Which of 10 crystals that contain nickel has a Fermi velocity of 5.85 ×10⁵ m/s, within 0.20 ×10⁵ m/s, is examined here with WC in Elk 10.4.9, the Fermi velocity being calculated for one candidate at a time. Prior to these calculations, the structures were relaxed with r2SCAN. The mean atomic mass is already known for each candidate and is listed in the following table.

| candidate | structure | mean atomic mass (u) |
|---|---|---|
| AlNi | CsCl type | 42.8 |
| NiSi | rock salt | 43.4 |
| NiSi | P6_3/mmc | 43.4 |
| Al3Ni | Pmmm | 34.9 |
| ScNi | CsCl type | 51.8 |
| Ti2NiMo | P4/mmm | 62.6 |
| Ni3Ge | Cu3Au type | 62.2 |
| NiCuRu | Imm2 | 74.4 |
| Ni2AuBi | F-43m | 130.8 |
| NiSn | NiAs type | 88.7 |

The choice of candidates was guided by earlier results for crystals that contain nickel, according to which those with a higher mean atomic mass mostly show a lower Fermi velocity.

Calculation of Ni3Ge as the first candidate yields 1.44 ×10⁵ m/s. This result is too low, so a crystal with a lower mean atomic mass is taken next: Al3Ni, with a mean atomic mass of 34.9 u. It gives 7.58 ×10⁵ m/s. A straight-line estimate through the latest two results gives a mean atomic mass of about 42.6 u. Of the candidates not yet calculated, AlNi lies nearest, at 42.8 u, and yields 6.99 ×10⁵ m/s. The value is too high, and ScNi, having a higher mean atomic mass of 51.8 u, is therefore examined. It gives 6.11 ×10⁵ m/s. No further crystal was identified. From the results obtained so far and the rule used to guide the search, the desired crystal is expected to have a mean atomic mass between 51.8 u and 62.2 u, yet none of the remaining candidates falls in this interval. The closest value was found for ScNi, at 6.11 ×10⁵ m/s.